The question here is what strain along [001] under uniaxial stress brings the band gap of AlBAs2 (I2_12_12_1) to 0.57 eV, to within 0.02 eV. Calculations with PBEsol in VASP 6.6.1 answer it. The runs are limited to the following settings: -3, -2, -1 and 0 %.

The first calculation, at -3 %, gives 0.47 eV. The value from the first run is too low, and that run used the end setting of the range. So the only settings worth trying are on the opposite side. With -1 % the result is 0.69 eV. Drawing a straight line through the last two results puts the target near -2.1 %. I ran the nearest setting, -2 %, and got 0.58 eV. This one is inside the tolerance, and the search ends with three runs.